### Tuning the minimum direct gap of SnS2 (CdI2 type) through the biaxial strain in the (0001) plane

The question for SnS2 (CdI2 type) is this: at which biaxial strain in the (0001) plane does its minimum direct gap come to 1.725 eV, within 0.030 eV? Calculations with PBEsol+D3(BJ) in PySCF 2.15.1 will tell us. Before these calculations were made, the crystal structures had been relaxed with a different method, PBE+D3(BJ). Here the choice is limited: a run can be performed at -1, -0.5, 0, +0.5 and +1 %, and at no other setting.

Starting at 0 %, we obtain 1.474 eV.

We are below the target and need a second point to see which way to go. At -1 % the calculation gives 1.746 eV.

Since this is within the tolerance of the target, the search ends at this point.

By interpolation between the runs, we can place the exact value of 1.725 eV at roughly -0.923 %.